**Density of Fe (bcc) as a function of strain along [111] under uniaxial stress**

The target is a density of 8.184 g/cm³ ± 0.007 g/cm³ for Fe (bcc). The required strain along [111] under uniaxial stress is found from PET-OMat-S runs in UPET. Calculations are available only at -2.4, -1.6, -0.8 and 0 %.

The run at 0 % returns 8.143 g/cm³. The value is too low. Since stretching a crystal usually lowers its density, the next setting is -0.8 %, which gives 8.185 g/cm³. This satisfies the tolerance, and the search is complete after two runs. By interpolation, the value 8.184 g/cm³ itself corresponds to about -0.781 %.